Here is how I looked for the biaxial strain in the (001) plane that brings the density of Hf2Ti3C2N3 (I4/mmm) to 8.94 g/cm³, within 0.02 g/cm³. All runs used LDA in SIESTA. For the setting itself, the options are limited to 0, +0.8, +1.6 and +2.4 %.

The run at 0 % came first, with 9.06 g/cm³. With the current value too high, and given that stretching a crystal usually lowers its density, the sensible next step was +0.8 %. It produced 8.95 g/cm³. This lands close enough to the target of 8.94 g/cm³, and the search ended after two runs.